# Exercise: finding a target band gap among crystals that contain sulfur

We search 16 crystals that contain sulfur for a band gap of 0.49 eV, with a tolerance of 0.10 eV, calculating one candidate at a time with GLLB-SC in GPAW. Before these calculations, all structures were relaxed using PBEsol. The following table gives the known mean atomic mass for each candidate.

| candidate | structure | mean atomic mass (u) |
|---|---|---|
| ZnCdHg2S4 | P3m1 | 88.40 |
| ZnCdSeS | R3m | 72.21 |
| Pb2TeS | P3m1 | 143.51 |
| HfSn3Se2S6 | Cm | 73.74 |
| Zn4TeS3 | P-43m | 60.66 |
| BeCd2HgS4 | Pmm2 | 70.33 |
| MgZn3S4 | P-43m | 43.59 |
| Cu2GeS3 | Cc | 49.32 |
| Zn3CdS4 | P3m1 | 54.60 |
| MgZn2S3 | I-4m2 | 41.87 |
| Zn3HgSeS3 | P3m1 | 71.49 |
| K2S | P6_3/mmc | 36.75 |
| MgCdSeS | I2_12_12_1 | 61.94 |
| FeS2 | Pa-3 | 39.99 |
| ZnPb5SeS5 | P2 | 111.72 |
| RuAsS | P2_1/c | 69.35 |

Earlier results for crystals that contain sulfur show that those with a higher mean atomic mass mostly have a smaller band gap, and we use this to guide the choice. For MgCdSeS, the first candidate, the calculated band gap is 3.51 eV. This is too high, so the next candidate should have a higher mean atomic mass: ZnPb5SeS5, with 111.72 u. It gives 1.58 eV. The last two results, joined by a straight line, point to a mean atomic mass near 139.83 u. We therefore try Pb2TeS (143.51 u), the nearest remaining candidate, and obtain 0.51 eV. As this falls within the tolerance, the search ends with this crystal, after three runs in total.